The question is at which biaxial strain in the (001) plane the density of Ge3SnTe3Se (Cm) reaches 5.973 g/cm³, within 0.010 g/cm³. Calculations with PBE in GPAW 26.7.0 answer it. Values can be obtained at -2, -1, 0, +1 and +2 %, but not in between.

A first run is made at 0 %. The result is 5.892 g/cm³. The result so far is too low. Since stretching a crystal usually lowers its density, the next setting is -2 %. It gives 6.034 g/cm³. By a linear estimate from the last two runs, the target lies at about -1.1 %. The next run is at -1 %, the closest setting. It gives 5.968 g/cm³. This lies close enough to the target of 5.973 g/cm³. The search stops after three runs.

Every run described so far appears in the table below, in the order in which it was done.

| strain (%) | density (g/cm³) |
|---|---|
| 0 | 5.892 |
| -2 | 6.034 |
| -1 | 5.968 |